Our aim is to tune the share of Y replaced by Sc until the lattice parameter a of Y4ZrHfO10 (Amm2) equals 10.621 Å within 0.020 Å, with every step computed using SevenNet-0 in SevenNet. A run is possible at each of 0, 25, 50, 75 and 100 %, and these are the only settings we can use.

We begin at 50 %, where the calculation yields 10.746 Å. The value so far lies above the target. Since one run cannot show the direction to go, we try 25 % next and obtain 10.865 Å. Drawing a straight line through the two latest results, we expect the target near 76 %. We therefore run at 75 %, the closest setting available, and obtain 10.686 Å. From the last two points, a straight line hits the target at about 93 %. Running at 100 %, as close as the settings allow, yields 10.628 Å. This lies within the tolerance of the target, so the search ends here.